Our question is which of 14 crystals of space group R32 has a shear modulus of 105 GPa, allowing a tolerance of 4 GPa. We calculate the shear modulus with PET-OMat-S in UPET, one candidate after another. For each candidate we also know the volume per atom from previous calculations. These values are collected in the following table.

```
candidate  volume per atom (Å³)
Ti3Ta3Al2                17.134
LiAgOs2O6                11.005
Ag2Au3Bi                 19.929
W3P2C                    13.310
Ti3Al2W3                 15.945
Co3Au3O8                 12.532
Pd6Te5Se                 21.500
AlFeO3                    9.640
InAu6Bi5                 25.858
Ba3SrSi8                 25.333
Hf3Ti3N4                 12.660
Ta3P2C                   14.614
CrFeO3                   10.444
Nb3W5                    17.268
```

We can let earlier results guide the search. Among crystals of space group R32, those with a larger volume per atom have mostly shown a lower shear modulus.

1. We begin with Nb3W5, whose shear modulus comes out as 70 GPa.
2. Since the result is too low, the next candidate should have a smaller volume per atom. Hf3Ti3N4, at 12.660 Å³, gives 115 GPa.
3. From a linear estimate based on the last two results, the target lies at a volume per atom of about 13.684 Å³. Among those left, W3P2C is nearest (13.310 Å³) and gives 143 GPa.
4. With W3P2C, the value went the wrong way, so the volume per atom cannot be the only thing that counts. The search goes on. To bring the value down toward the target, we pick a crystal with a larger volume per atom, namely Ti3Al2W3 with 15.945 Å³. It yields 66 GPa.
5. A linear estimate from the last two results gives a volume per atom of about 14.610 Å³. The closest remaining candidate is Ta3P2C, at 14.614 Å³. The result is 106 GPa.

Since this result falls within the tolerance, we have found the crystal that matches 105 GPa, after five runs.